# Which strain along [0001] under uniaxial stress gives FeAgC2O6 (R-3) the required volume per atom

We search for the strain along [0001] under uniaxial stress that brings the volume per atom of FeAgC2O6 (R-3) to 11.252 Å³ within 0.010 Å³, using PBE in the unnamed code. The setup permits calculations at -3, -2, -1 and 0 % and at no other settings.

At 0 %, the first run yields 11.280 Å³.

The current result is too high, and stretching a crystal usually gives it more volume. The search therefore tries -2 % next and obtains 11.147 Å³.

Since the results at -2 % and 0 % bracket the target, we try -1 %, which lies in between, and get 11.214 Å³.

No setting meets the tolerance. The target of 11.252 Å³ lies between the results for the neighbouring settings -1 % and 0 %, but neither result comes close enough. The nearer one is 0 %, with 11.280 Å³, and a straight line between the two results reaches the target at about -0.4 %.